# Search over pressure for the target density of As2Te2O (P4/nmm)

At which pressure does the density of As2Te2O (P4/nmm) reach 6.846 g/cm³, within 0.030 g/cm³? We answer this with PBE+D3(BJ) calculations in CP2K 2026.2. Only the settings 0, 2, 4 and 6 GPa are available for runs.

The first run, at 0 GPa, gives 6.308 g/cm³. The current result is too low, and pressure raises the density. The next run therefore uses 4 GPa and yields 6.691 g/cm³. A linear estimate from the last two runs puts the target near 5.6 GPa. We run at 6 GPa, the closest available setting, and obtain 6.856 g/cm³. That is within the tolerance, which ends the search after three runs.